# A target band gap among crystals that contain lutetium

Among 14 crystals that contain lutetium, which one reaches a band gap of 1.84 eV within 0.20 eV? The band gap is calculated for a single candidate at a time, using PBE in CP2K.

Earlier calculations provide the formation energy of every candidate. We collect them in the following table.

```
candidate,formation energy (eV/atom)
LuYV2O8 (I-4),-2.9699
LuYGa2O6 (I-42m),-2.5125
LuVS4 (I4_1/amd),-1.2274
LuN (rock salt),-1.8599
LuYIn2O6 (I-42m),-2.1353
LuYAl2O6 (I-42m),-3.2216
LuB6 (Pm-3m),-0.2919
LuSc3N (Pm-3m),-0.5856
LuH2 (fluorite),-0.6886
LuNiP (half-Heusler),-0.9497
KLuTeS (R3m),-1.6033
Lu2SiGeO7 (Pm),-2.8044
LuCo3B2 (P6/mmm),-0.5270
LuGa3 (Cu3Au type),-0.4761
```

Within crystals that contain lutetium, earlier results show the formation energies and band gaps mostly moving in opposite directions, with a higher formation energy usually meaning a smaller band gap. This is what guides our choice.

The first candidate is LuB6, and its band gap comes out as 0.00 eV.

Since this falls short, the next candidate should have a lower formation energy. We take KLuTeS, with -1.6033 eV/atom, and get 1.27 eV.

Going by a linear estimate through the last two results, the target lies at a formation energy near -2.1919 eV/atom. Among the remaining crystals, LuYIn2O6 is closest with -2.1353 eV/atom, and it gives 1.83 eV.

The value agrees with the target within the tolerance, and the search is complete after three runs.